At which shear strain between [100] and [001] does the maximum zone-centre phonon frequency without LO shift of WSi2 (I4/mmm) reach 354.0 cm⁻¹, within 0.8 cm⁻¹? Calculations with SevenNet-0 in SevenNet answer this. The calculations can be done at 0, +1.8, +3.6 and +5.4 % only.

We start at +3.6 %. The result is 346.3 cm⁻¹. The value is too low. A single run gives no direction, so we try +5.4 %. The result is 354.3 cm⁻¹. This matches the target within the tolerance, so the search ends after two runs. Between the runs, the value should equal 354.0 cm⁻¹ at about +5.33 %.